This search looks for the share of Ga replaced by La that gives GaAgO2 (R-3m) a volume per atom of 17.27 Å³, within 0.40 Å³. Each run is a calculation with SevenNet-0 in SevenNet. The calculations could be run only at 0, 33.3, 66.7 and 100 %.

A first run at 100 % returns 19.81 Å³. The first run sat at one end of the range of settings, and its result came out too high. That leaves settings on one side only. The next run, at 66.7 %, gives 17.15 Å³. This result is close enough to the target of 17.27 Å³. The search is over after two runs.